Which of 10 crystals that contain zirconium had a formation energy of −1.4262 eV/atom, within 0.1000 eV/atom? To find out, we calculated the formation energy of one candidate at a time, using r2SCAN in VASP 6.6.1. Earlier calculations had given us the mean nearest-neighbour distance for each candidate. The table below lists them.

<table>
<tr><th>candidate</th><th>mean nearest-neighbour distance (Å)</th></tr>
<tr><td>ZrTiNb2Si8 (C222)</td><td>2.557</td></tr>
<tr><td>ZrHfN2 (P4/nmm)</td><td>2.241</td></tr>
<tr><td>Ca2ZrTaO6 (P4/mmm)</td><td>2.179</td></tr>
<tr><td>ZrTiO4 (R-3m)</td><td>2.098</td></tr>
<tr><td>Zr2TiPtSi4 (Pm)</td><td>2.509</td></tr>
<tr><td>ZrHf2TiC2N2 (P3m1)</td><td>2.250</td></tr>
<tr><td>ZrPb2O6 (P-3m1)</td><td>2.236</td></tr>
<tr><td>Zr2W3MoN6 (Cm)</td><td>2.186</td></tr>
<tr><td>Zr2Hf2CN2 (I-4m2)</td><td>2.251</td></tr>
<tr><td>ZrHf2W3N6 (P3)</td><td>2.093</td></tr>
</table>

Our choice was guided by earlier results for crystals that contain zirconium. In those, a larger mean nearest-neighbour distance had mostly come with a higher formation energy.

The first candidate was Ca2ZrTaO6, and its formation energy came out as −3.2324 eV/atom. We were below the target. Following the rule of thumb, we tried Zr2TiPtSi4, whose mean nearest-neighbour distance of 2.509 Å is larger. The result was −0.6729 eV/atom. We were above the target. Following the rule of thumb, we tried Zr2Hf2CN2, whose mean nearest-neighbour distance of 2.251 Å is smaller. The result was −1.4332 eV/atom. That was close enough, and we had found the crystal we were after.